Finding the pressure that gives Al6CuIr (P-6m2) a chosen lattice parameter a

This entry seeks the pressure at which Al6CuIr (P-6m2) has a lattice parameter a of 4.2511 Å. A deviation of 0.0040 Å is accepted. The runs use MACE-MPA-0 in MACE 0.3.16. The permitted settings are 0, 2.5, 5 and 7.5 GPa. Runs at other settings are not possible.

Starting at 0 GPa gives a value of 4.3087 Å.

It is known that pressure usually shortens the lattice parameters. The value reached so far is too high. The next run therefore uses 2.5 GPa. Its result is 4.2790 Å.

A linear estimate from the last two runs puts the target near 4.8 GPa. The run is made at 5 GPa, the closest setting. The result is 4.2524 Å.

This value counts as a match for the target of 4.2511 Å. The search ends here.